Screening crystals that contain carbon for their density

We look among 11 crystals that contain carbon for one with a density of 6.32 g/cm³, within 0.20 g/cm³. The density is calculated with PBEsol in the unnamed code, one candidate after another.

The table below gives the mean atomic mass of each candidate, which is known beforehand.

```
candidate   structure  mean atomic mass (u)
Ti4SiC3      P6_3/mmc                    32
NbV5C3           P31m                    43
NbV2C            Cmcm                    52
WMoSi2C4         P3m1                    48
ZrNb2C       P6_3/mmc                    72
Hf3Nb2CN4        R-3m                    79
Ta2Nb3CN4        Amm2                    71
TiMo3C4         P-6m2                    48
Li2SeC2SN2         Pm                    22
Zr2SiC         Pmc2_1                    56
Mn6AlAuC2      P4/mmm                    58
```

To guide the choice, we rely on earlier results for crystals that contain carbon: in these, a higher mean atomic mass is mostly found together with a higher density.

For NbV2C, the first candidate, the calculation yields 7.41 g/cm³.

The result lies above the target, and we therefore turn to a crystal with a lower mean atomic mass: WMoSi2C4, whose mean atomic mass is 48 u. It gives 7.01 g/cm³.

Drawing a straight line through the last two results, we expect the target near a mean atomic mass of 41 u. The closest remaining candidate is NbV5C3 (43 u), which yields 6.34 g/cm³.

This value lies within the tolerance of the target, so this crystal is the one we were looking for.